## Finding the biaxial strain in the (11-20) plane that gives In2AsP (R3m) a target volume per atom

I want the biaxial strain in the (11-20) plane at which the volume per atom of In2AsP (R3m) reaches 27.34 Å³, within 0.08 Å³. I calculate it with MACE-MPA-0 in MACE. Runs are possible at -2.4, -1.2, 0, +1.2 and +2.4 % only.

I begin with 0 % and get 28.09 Å³. The value so far is too high. Since stretching a crystal usually gives it more volume, I moved to -2.4 %, which gave 27.32 Å³. That meets the target of 27.34 Å³, and I end the search.